For Fe2PO5 (I4_1/amd) I look for the biaxial strain in the (001) plane that brings the volume per atom to 11.895 Å³, give or take 0.020 Å³, using MACE-MPA-0 in MACE 0.3.16. Runs are possible at -2, -1, 0, +1 and +2 % only, so I have to work with those points.

The first setting I try is 0 %. Result: 11.662 Å³. The value so far is too low. Since stretching a crystal usually gives it more volume, I moved to +2 %, which gives 11.903 Å³. Close enough to 11.895 Å³. I stop the search after two runs.